We seek the shear strain between [0001] and [11-20] at which SiS2 (CdI2 type) has a band gap of 1.61 eV, to within 0.01 eV, and we use r2SCAN in Quantum ESPRESSO 7.5 to find it. A relaxation with HSE06+D3 precedes these calculations and fixes the crystal structures. The calculations cover only the settings 0, +2.25, +4.5 and +6.75 %.

The search opens with a run at 0 %. It yields 1.70 eV. With the first run at the outermost setting and its value too high, all remaining settings lie on a single side. The calculation therefore continues with +2.25 %, which yields 1.67 eV. A linear estimate from the last two runs places the target near +6.7 %. We run at +6.75 %, the closest available setting, and obtain 1.61 eV. The value falls within the tolerance, which concludes the search.